Which of 12 crystals of three elements has a density of 2.4 g/cm³, within 0.2 g/cm³? I worked through them one at a time with PBE calculations in CP2K. The mean atomic mass is already known for every candidate, as listed below.

| candidate | structure | mean atomic mass (u) |
|---|---|---|
| Ta4Al3Ru | Im-3m | 113.2 |
| Cs2TeCl6 | Fm-3m | 67.3 |
| Al2CoCu2 | R3m | 48.0 |
| ZrTi2O6 | C2 | 31.4 |
| KLiF2 | I-42d | 21.0 |
| K2WCl6 | Fm-3m | 52.7 |
| TaVO5 | Pm | 44.6 |
| CrP2O6 | P-31m | 23.3 |
| GeSn3F8 | C2 | 48.4 |
| GaAlAs2 | Pmc2_1 | 61.6 |
| Pb2SeS | Pmn2_1 | 131.4 |
| Ti2SiPb | P-6m2 | 82.8 |

For crystals of three elements, earlier results show that those with a higher mean atomic mass mostly have a higher density, so I used that to guide the choice. I began with GeSn3F8. Its density comes out at 4.2 g/cm³. This is too high, so a crystal with a lower mean atomic mass is next: CrP2O6, with 23.3 u. It gives 4.1 g/cm³. Since the value is too high, the next choice is KLiF2, whose mean atomic mass is lower at 21.0 u. The result is 2.3 g/cm³. This is the one, and the search ends here.